Finding the shear strain between [110] and [001] that gives BaTiO3 (cubic perovskite) a chosen band gap

Using VASP 6.6.1 with PBE, runs at several values of the shear strain between [110] and [001] are made until the band gap of BaTiO3 (cubic perovskite) is within 0.008 eV of 1.627 eV. Runs are available only at the following settings: 0, +1.8, +3.6 and +5.4 %.

Starting at 0 %, the calculation gives 1.729 eV.

Since the first value, taken at one end of the available settings, was too high, the remaining candidates all lie on a single side. Next comes +3.6 %, and it gives 1.627 eV. This is close enough to 1.627 eV, so no further runs are needed.